I looked for the biaxial strain in the (001) plane at which the strain normal to the plane of BaZr2SnO6 (Pmm2) comes to -0.575 %, within 0.080 %, using PET-MAD-S 1.6 in UPET. Runs are possible only at -1, -0.5, +0.5 and +1 %.

The first run, at -0.5 %, gives 0.474 %. The value so far is too high. Since a crystal that is stretched in a plane usually gets thinner across it, the next run was +1 %, which gave -0.782 %. With the target between the results at -0.5 % and +1 %, the next setting is +0.5 %, giving -0.405 %. No setting reaches the target of -0.575 % within the tolerance. The target lies between the results for +0.5 % and +1 %, which are neighbouring settings, but neither result is close enough. The closest is +0.5 %, at -0.405 %. A straight line between the two results reaches -0.575 % at about +0.73 %.